From a set of 11 crystals of space group I4/mmm, a crystal with a longitudinal speed of sound of 6.707 km/s is sought, with a tolerance of 0.100 km/s. The longitudinal speed of sound is computed for one candidate at a time using PBEsol in Quantum ESPRESSO 7.5. The following table gives the volume per atom of each candidate, taken from previous calculations.

```
candidate  volume per atom (Å³)
TaSi2                      14.4
BaRh2P2                    19.2
Sr4Sb2O                    29.6
Mg3ZnO4                     9.4
Rb2HgO2                    23.9
Na2HgO2                    15.4
ZrPd2Si2                   15.6
Zr3TiH8                     8.5
Hf2TiN3                    10.8
Al3Ag                      16.4
K2HgO2                     20.8
```

Previous calculations on crystals of space group I4/mmm show a tendency for the longitudinal speed of sound to be lower when the volume per atom is larger. This tendency informs the choice of the next candidate.

The search begins with BaRh2P2. Its longitudinal speed of sound is calculated to be 4.893 km/s. This is too low, so a crystal with a smaller volume per atom is chosen next: Hf2TiN3, with a volume per atom of 10.8 Å³. It gives 6.696 km/s. With 6.696 km/s, Hf2TiN3 satisfies the target, and no further candidates need to be calculated.